TaNbN2 (Imm2): determination of the thickness of a film with (100) faces that yields a specified mean nearest-neighbour distance

For TaNbN2 (Imm2), the thickness of a film with (100) faces was sought at which the mean nearest-neighbour distance equals 2.0932 Å to within 0.0030 Å, using UPET with PET-OMAD-S. No settings other than 5.8, 7.2, 8.7 and 10.1 Å are accessible in the calculations.

The search was started at 8.7 Å, where a value of 2.1038 Å was obtained.

A value above the target was obtained, and one run alone gives no direction, so 5.8 Å was tried next, with the result 2.0567 Å.

As the results at 5.8 Å and 8.7 Å fall on either side of the target, 7.2 Å was calculated next and gave 2.0928 Å.

The required value of 2.0932 Å is reproduced within the tolerance. No further settings were tried.